One by one, 11 crystals that contain hafnium can be calculated with r2SCAN in VASP 6.6.1. The question is which of them has an effective hole mass of 1.38 mₑ, within 0.05 mₑ. Each candidate's band gap has been calculated before. The values are as follows.

```
candidate      structure  band gap (eV)
Ca3HfTi2O9         P-3m1           2.77
HfSiGe2O8           C2/m           3.13
HfAl2PbO6          I-42m           2.78
ZrHfN2O               Cm           2.19
HfPdSi      half-Heusler           0.80
Hf2SiGeO8           Cmm2           3.45
Sr3ZrHfO7           I4mm           3.88
HfGeO4              Pmmn           1.77
CaHf2PbO6           Amm2           3.78
Zr3HfS8             Amm2           1.17
HfPtSi      half-Heusler           1.47
```

A pattern from earlier results for crystals that contain hafnium helps here: those whose band gap is larger mostly have an effective hole mass that is larger.

For Ca3HfTi2O9, the first candidate, the result is 1.29 mₑ. The result is too low. Aiming higher, we pick a candidate with a larger band gap, namely HfAl2PbO6 with 2.78 eV, and obtain 0.77 mₑ. With HfAl2PbO6, the result drifts away from the target instead of toward it, so factors besides band gap play a part. The search moves on. Since the result is too low, the search turns to Sr3ZrHfO7, whose band gap is larger at 3.88 eV. Its result is 1.41 mₑ. This is the crystal the search was looking for, found after three runs.